For Ni2SbAs (P-6m2), the aim was to find the pressure at which the volume per atom reaches 14.640 Å³, to within 0.040 Å³. The calculations were made with PBEsol+SOC in the unnamed plane-wave code. Please keep in mind that the runs are restricted to 0, 2, 4, 6 and 8 GPa.

The starting point was 0 GPa, where the result was 15.393 Å³. With the result too high, I relied on the fact that pressure lowers the volume per atom. That points towards 4 GPa, which gave 14.987 Å³. The last two runs, joined by a straight line, suggest about 7.4 GPa. At 8 GPa, the nearest setting available, the result was 14.635 Å³. With this result the target is met within the tolerance, after three runs.